# Search over shear strain between [0001] and [11-20] for a chosen mean nearest-neighbour distance in NbN (WC type)

Search over the shear strain between [0001] and [11-20] for NbN (WC type), target mean nearest-neighbour distance 2.1801 Å, tolerance 0.0030 Å. Method PBEsol, program VASP. The calculations can be done at 0, +1.5, +3 and +4.5 % and at no other settings.

The first calculation, at 0 %, yields 2.2152 Å. The starting setting was the end of the available range, and its value was too high. The search can move in one direction only. Next: +3 %, giving 2.1875 Å. Straight-line estimate: +3.8 %. Next run at the nearest available setting, +4.5 %. Result 2.1742 Å. +3 % and +4.5 % are adjacent settings. The target 2.1801 Å lies between their results, but neither is within tolerance. Closest: +4.5 %, with 2.1742 Å. Linear interpolation between the two reaches the target at about +3.8 %.